Problem: at which biaxial strain in the (001) plane does the mean nearest-neighbour distance of NiSe (rock salt) reach 2.4301 Å, within 0.0009 Å? We answer this with PET-OMAD-S calculations in UPET. Calculations are available only at the following settings: 0, +0.5, +1 and +1.5 %.

At 0 %, the first result is 2.4485 Å. Here the first result is too high, and it came from an extreme setting. That leaves settings on one side only. Taking +0.5 % next, we obtain 2.4429 Å. Next, a straight line through the two latest points suggests about +1.64 %. The nearest available choice, +1.5 %, yields 2.4297 Å. With this result inside the tolerance, the search ends after three runs.